On the biaxial strain in the (0001) plane required for a target volume per atom in Ta2C (CdI2 type)

This section determines the biaxial strain in the (0001) plane at which the volume per atom of Ta2C (CdI2 type) reaches 14.30 Å³, within 0.04 Å³. The answer is obtained from PET-OMat-S calculations in UPET. The available runs are restricted to the settings -2, -1, 0, +1 and +2 %.

The search starts at −2 %, where the result is 13.56 Å³. As the current value is too low and stretching a crystal usually gives it more volume, the search moves to −1 %. The result there is 13.75 Å³.

From the last two runs, a linear estimate puts the target at approximately +1.9 %. The next run is therefore at +2 %, the nearest setting available, and gives 14.32 Å³. With this result the target of 14.30 Å³ is met within the tolerance, and the search ends.